Which of 9 films with (100) faces has a surface energy of 1.28 J/m², to within 0.04 J/m²? We calculate the surface energy for one candidate at a time, using MACE-MPA-0+D3(BJ) in MACE 0.3.16.

The table below lists, for each candidate, the mean nearest-neighbour distance obtained in earlier calculations.

| candidate | crystal structure | film | mean nearest-neighbour distance (Å) |
|---|---|---|---|
| CdAg2SiTe4(100) | I-42m | 12.5 Å | 2.619 |
| PbSbS2Br(100) | C2/m | 20.5 Å | 2.688 |
| ScInO3(100) | C2/m | 5.7 Å | 2.070 |
| SnSiO4(100) | P-42_1m | 6.8 Å | 1.727 |
| GaPO4(100) | I-4 | 7.4 Å | 1.595 |
| La2Si3N4O3(100) | P-42_1m | 3.9 Å | 1.808 |
| BaTeS2(100) | P-42_1m | 10.8 Å | 2.653 |
| GeO2(100) | Pbcn | 4.3 Å | 1.794 |
| ScGaO3(100) | C2/m | 12.5 Å | 1.897 |

Earlier results for films with (100) faces show that mean nearest-neighbour distance and surface energy mostly move in opposite directions, so that a larger mean nearest-neighbour distance tends to go with a smaller value of surface energy. We use this to guide the choice among the candidates.

First we calculate ScInO3(100) and obtain a surface energy of 1.13 J/m². This is too low, so we turn to a crystal with a smaller mean nearest-neighbour distance: ScGaO3(100), whose mean nearest-neighbour distance is 1.897 Å. It gives 0.83 J/m². Contrary to our rule of thumb, ScGaO3(100) takes us further from the target. Clearly the mean nearest-neighbour distance does not decide everything, and the search goes on. We are below the target and therefore move to a smaller mean nearest-neighbour distance. For SnSiO4(100), at 1.727 Å, we find 1.27 J/m². This is the crystal we were looking for, and it took three runs to find it.